Searching crystals of space group P6_3/mmc for one with the wanted band gap

To find which of 11 crystals of space group P6_3/mmc has a band gap within 0.20 eV of 4.96 eV, I calculated the candidates in turn with G0W0@PBE, using VASP. The atomic positions and cells were taken from a prior PBEsol relaxation. For guidance I used the known mean atomic mass of each candidate, given in this table.

```
candidate,mean atomic mass (u)
SrO,52
BaLiAs,73
ScAgO2,46
LiInC,45
ScGaO3,33
BaIn2P2,86
LiO,11
LiTaS2,63
ScInO3,42
KZnAs,60
NaLiSe2,47
```

I chose with one rule in mind: for crystals of space group P6_3/mmc, earlier results show the mean atomic mass and the band gap mostly move in opposite directions, so a higher mean atomic mass points to a smaller band gap.

For ScInO3, my first calculation, I got 3.59 eV. As the last result was too low, the search moved to a lower mean atomic mass and took ScGaO3 (33 u), giving 4.71 eV. That was too low. I tried LiO next, with a mean atomic mass of 11 u, which is lower, and found 5.31 eV. I've now made three runs in total and found no crystal that fits. Given the rule I followed in choosing candidates, the results point to a mean atomic mass somewhere from 11 u to 33 u, yet no remaining candidate sits in that interval. ScGaO3 came nearest, with 4.71 eV.